The question here is which of 9 crystals of space group Pm that contain selenium has a minimum direct gap of 0.503 eV, within 0.050 eV. The minimum direct gap is calculated with PBEsol in VASP, one candidate at a time. We begin from the mean nearest-neighbour distance of each candidate, known from earlier calculations and shown in the table below.

| candidate | mean nearest-neighbour distance (Å) |
|---|---|
| Cd6TeSe3S2 | 2.5888 |
| Al4SeS3 | 2.3188 |
| Cd6HgPbSe8 | 2.6529 |
| Mg3Zn5Se8 | 2.4656 |
| Ge4Te3Se | 2.7395 |
| ZnCd3SeS3 | 2.4379 |
| Cd2SeS | 2.5538 |
| Zn6TeSe3S2 | 2.3851 |
| Zr3HfSe8 | 2.6826 |

In earlier results for crystals of space group Pm that contain selenium, the mean nearest-neighbour distance and the minimum direct gap mostly move in opposite directions, those with a larger mean nearest-neighbour distance having a smaller minimum direct gap. We follow this trend in choosing.

1. The first candidate is Ge4Te3Se, and its minimum direct gap comes out as 0.299 eV.
2. Since the result is too low, we move to Zr3HfSe8, whose mean nearest-neighbour distance of 2.6826 Å is smaller. Its result is 0.502 eV.

It matches the target of 0.503 eV, and the search stops with this crystal.